In this section, 13 crystals that contain cobalt were searched for one with a mean nearest-neighbour distance of 2.6390 Å to within 0.0200 Å. The runs were made one after another with PBE in VASP.

For every candidate, the mean atomic mass had been known beforehand. The values are given below.

\begin{tabular}{lrr}
\hline
candidate & structure & mean atomic mass (u) \\
\hline
MnFeCo2 & I-4m2 & 57.16 \\
Al5Co3Ru2 & P-6m2 & 51.38 \\
Zr3CoNi2Si3 & P3m1 & 59.36 \\
CoPd2Si6 & P-3m1 & 48.92 \\
Nb3Co2NiRu6 & Pmm2 & 88.47 \\
Fe2Co3Pt3 & P-4m2 & 109.22 \\
Co2TeC & Pmn2\_1 & 64.37 \\
Co5Ru & P2/m & 65.96 \\
MnCoNiPt & P4mm & 91.91 \\
MgCdCo4O6 & P3m1 & 39.04 \\
TiAl4Co2Mo & Pmm2 & 46.20 \\
TaCo2Ir & P4/mmm & 122.76 \\
CoNi9Pt2 & Cmmm & 81.44 \\
\hline
\end{tabular}

Among crystals that contain cobalt, a higher mean atomic mass had mostly gone with a larger mean nearest-neighbour distance in earlier results. The choice of candidates followed this trend. For Fe2Co3Pt3, the first candidate, the mean nearest-neighbour distance was 2.6063 Å. As the value was below the target, TaCo2Ir was calculated next, having a higher mean atomic mass, 122.76 u. It gave 2.6427 Å. This crystal matched the target, and the search was complete after two runs.